The target is a band gap of 1.078 eV for NaLiIn4Ag2S8 (C2), within 0.005 eV. I varied the biaxial strain in the (001) plane and calculated each setting with PBEsol+D3(BJ) in GPAW. Before these calculations, the structures were relaxed with PBEsol. Any run would have to use one of 0, +1.5, +3 and +4.5 %.

At 0 %, the first result is 1.093 eV.

Since the first run already used a setting at the end of the range, there was nowhere to go but back. Its value had been too high. I moved to +3 %. That run gives 0.997 eV.

The results at 0 % and +3 % bracket the target. The next run was at +1.5 %, in between, and gives 1.068 eV.

Between the neighbouring settings 0 % and +1.5 %, the result passes through 1.078 eV. Neither of them lands within the tolerance, though. +1.5 % comes closest, with 1.068 eV. If the result changed linearly between them, the target would sit at roughly +0.9 %.